**Finding the share of As replaced by Sb that gives Ga2In2As3P (C2) the formation energy I want**

The question is at which share of As replaced by Sb the formation energy of Ga2In2As3P (C2) reaches −0.287 eV/atom, within 0.007 eV/atom, and PBE calculations in VASP 6.6.1 are used to find it. The calculations can only be done at 0, 33.3, 66.7 and 100 %, not at values in between.

The first run, at 66.7 %, gives −0.199 eV/atom. That is too high, and since a single run does not show which way to go, a second run was made at 33.3 %, giving −0.240 eV/atom. The last step went the right way but not far enough, so the next run is further on at 0 %, giving −0.291 eV/atom. The result is within the tolerance, which ends the search after three runs. If the value is to be −0.287 eV/atom exactly, interpolation between the runs gives about 2.6 %.

Putting the runs together in the order they were made gives the following table.

```
share replaced (%)  formation energy (eV/atom)
66.7                                    −0.199
33.3                                    −0.240
0                                       −0.291
```